Tuning the density of Ba2ZrTiO6 (P4/mmm) through the pressure

For Ba2ZrTiO6 (P4/mmm), the goal is a density of 6.640 g/cm³ within 0.020 g/cm³, and rigid-ion Morse calculations in LAMMPS 22 Jul 2025 are used to find the pressure that achieves it. Runs were possible at 0, 4, 8 and 16 GPa and at no other settings, which limits the question to these points.

Starting at 8 GPa, the calculation returns 6.414 g/cm³. The value so far was too low. Because pressure raises the density, the next run used 16 GPa, which gave 6.644 g/cm³. The value is therefore acceptable, and the search concludes after two runs in total. Between the calculated points, a value of exactly 6.640 g/cm³ would correspond to about 15.86 GPa.